### Searching among crystals of space group P-1 for a wanted transverse speed of sound

Which of 8 crystals of space group P-1 has a transverse speed of sound of 1.7 km/s, within 0.1 km/s? To find out, I calculated the transverse speed of sound for one candidate at a time. I used PBE in the unnamed plane-wave code.

We begin with known values. The following table gives the volume per atom of each candidate from earlier calculations.

\begin{tabular}{lr}
\hline
candidate & volume per atom (Å³) \\
\hline
Ba2NaCu2AgO4 & 18.90 \\
In2AsO5 & 13.93 \\
CaAl2Ga2O7 & 13.39 \\
Sc8Al2GaInN12 & 10.98 \\
In2PO5 & 13.13 \\
Li2CuMo2O8 & 11.44 \\
NaLiCu2O4 & 11.06 \\
HfWO4 & 11.21 \\
\hline
\end{tabular}

Among crystals of space group P-1, a larger volume per atom mostly goes with a lower transverse speed of sound. This is known from earlier results. It helps us choose the next candidate.

The search begins with CaAl2Ga2O7. Its transverse speed of sound is 3.4 km/s.

This is too high. The next choice is Ba2NaCu2AgO4, which has a larger volume per atom of 18.90 Å³. Its result is 1.7 km/s.

This crystal meets the target. No further candidates need to be checked.